The volume per atom of ZnTe (zinc blende) as a function of share of Te replaced by Se, with a search for a target value

Using PBE in VASP, I searched for the share of Te replaced by Se that gives ZnTe (zinc blende) a volume per atom of 27.26 Å³, within 0.30 Å³. The available settings are 0, 25, 50, 75 and 100 %, and I have no runs between them.

The run at 25 % comes first and gives 27.98 Å³. That is too high, and from one run I cannot tell which way to go, so I make a second run at 50 %. It gives 26.49 Å³. None of the available settings gives a result within the tolerance. The target of 27.26 Å³ sits between the values for 25 % and 50 %, which are neighbours. Of the two, 25 % is closer, at 27.98 Å³. Drawing a straight line between them, I estimate the target at about 37 %.